This search looks for the share of Zn replaced by Mg that brings the density of ZnO (zinc blende) to 5.394 g/cm³ within 0.100 g/cm³. All runs use PET-OMat-S in UPET. The available settings were limited to 0, 25, 50, 75 and 100 %.

At 50 %, the first run yields 4.104 g/cm³. The result lies below the target. To find out which way to move, the next run is made at 0 %, which gives 5.451 g/cm³. That result lies close enough to 5.394 g/cm³, so no further run is needed. Exactly 5.394 g/cm³ would, by interpolation between the runs, correspond to about 2.1 %.